For C (diamond), the biaxial strain in the (001) plane is sought at which the volume per atom comes to 5.60 Å³, with a tolerance of 0.01 Å³. The runs are PBE calculations performed in VASP 6.6.1. The available runs are restricted to -1.5, -1, -0.5 and 0 %, and no intermediate settings can be computed.

At 0 %, the first calculation yields 5.70 Å³. The current value is too high. It is known that stretching a crystal usually gives it more volume. The search therefore moves to -1 %, which yields 5.60 Å³. This value meets the target of 5.60 Å³ within the tolerance, and no further run is needed.